## Screening of crystals of space group R-3m for density

The search seeks, among 12 crystals of space group R-3m, one with a density of 4.900 g/cm³ to within 0.200 g/cm³, calculating each candidate in turn with PET-OMat-S in UPET. The mean atomic mass of each candidate is already known:

| candidate | mean atomic mass (u) |
|---|---|
| CsCrS2 | 62.3 |
| TiTaSi2 | 71.2 |
| Ta2SiC | 100.5 |
| Fe5NiO8 | 33.3 |
| GdMg2Ni9 | 61.2 |
| InAgS2 | 71.7 |
| CoIrSi4 | 60.6 |
| CoNi3 | 58.8 |
| HgPb3S4 | 118.8 |
| CoCu2Ag | 73.5 |
| HfTi6C7 | 39.3 |
| Fe2Co4SiPb | 72.8 |

The choice is guided by earlier results for crystals of space group R-3m, in which the density is mostly higher where the mean atomic mass is higher.

CoCu2Ag is taken first and gives 9.220 g/cm³. To lower the result, Fe5NiO8, with a lower mean atomic mass of 33.3 u, is calculated next: 5.004 g/cm³. It is thus the crystal sought, found after two runs.